Among 10 sheets that contain selenium, we looked for an electron affinity of 3.403 eV, within 0.050 eV. The electron affinity was computed with r2SCAN in VASP for one candidate at a time. The crystal structures had been relaxed beforehand with r2SCAN+D3(BJ). We list below the band gap of each candidate. The values come from earlier calculations.

| candidate | form | band gap (eV) |
|---|---|---|
| WMoSe4 | single layer | 1.60 |
| Ga4TeSe3 | 2 layers | 1.70 |
| Hf3SeS5 | single layer | 1.52 |
| GeAsSe | single layer | 2.25 |
| SnSeS | single layer | 1.29 |
| MoSe2 | single layer | 1.57 |
| AlSe | 2 layers | 1.78 |
| Pt2Se3S | 2 layers | 0.68 |
| GaIn2Se3 | 2 layers | 1.63 |
| PtSeS | 2 layers | 0.93 |

The choice of candidates followed a trend from earlier results for sheets that contain selenium. In these, the electron affinity mostly falls as the band gap rises.

We began with WMoSe4, which gives 3.834 eV. The value is too high. The next candidate, AlSe, has a larger band gap of 1.78 eV and gives 3.418 eV. The result lies within the tolerance. This crystal is the one sought for a target of 3.403 eV, found after two runs.